Among 13 crystals of space group P-4m2, the search looks for one with a Young's modulus of 184.0 GPa (within 6.0 GPa). Each candidate is calculated separately with MACE-MPA-0 in MACE 0.3.16.

For each candidate, the volume per atom is already known from previous calculations. These values are listed below.

| candidate | volume per atom (Å³) |
|---|---|
| Sc2PdPtSb2 | 21.57 |
| MnCo3Ni3Pt | 11.80 |
| Mg2Co3Pd3C2 | 12.31 |
| MoSiC2 | 11.55 |
| Mn2CoCuSb2 | 17.73 |
| NbFeCo3Cu3 | 12.17 |
| In3AgP2Se2 | 27.83 |
| Cs2Sr2Br3Cl3 | 40.46 |
| Cd2SeO | 22.20 |
| TlCuO2 | 14.73 |
| Ge2SnPb | 30.34 |
| Nb2AsPO10 | 13.34 |
| Al3CuP2S2 | 19.86 |

Among crystals of space group P-4m2, earlier results suggest that the Young's modulus mostly falls as the volume per atom rises. The search uses this to choose the next candidate.

The search starts with Al3CuP2S2, whose Young's modulus turns out to be 89.2 GPa. Too low, so the next choice is MoSiC2, whose volume per atom is smaller (11.55 Å³). The result is 179.7 GPa. At 179.7 GPa, the value for MoSiC2 is close enough to 184.0 GPa, and the search stops after two runs.